Calculations with SCC-DFTB+LJ, performed in DFTB+, are used to find the biaxial strain in its plane at which C (single layer) has a maximum zone-centre phonon frequency without LO shift of 1818.3 cm⁻¹, allowing a deviation of 20.0 cm⁻¹. Calculations are available only at the settings -1.2, 0, +1.2 and +2.4 %.

The first run, at 0 %, gives 1775.6 cm⁻¹. Since the result is too low and its dependence on the setting is not yet known, a second calculation is made at +2.4 %, giving 1589.7 cm⁻¹.

Because the last step increased the distance to the target, the direction is reversed, and the run at −1.2 % gives 1862.9 cm⁻¹. Although the target of 1818.3 cm⁻¹ lies between the results for −1.2 % and 0 %, which are adjacent settings, neither result is within the tolerance. Of the two, 0 % comes closest, giving 1775.6 cm⁻¹. Interpolating linearly between them, the target would be reached at about −0.6 %.

Each run mentioned above appears in the table below, listed in the order of its calculation.

| strain (%) | max. phonon at Γ, no LO shift (cm⁻¹) |
|---|---|
| 0 | 1775.6 |
| 2.4 | 1589.7 |
| −1.2 | 1862.9 |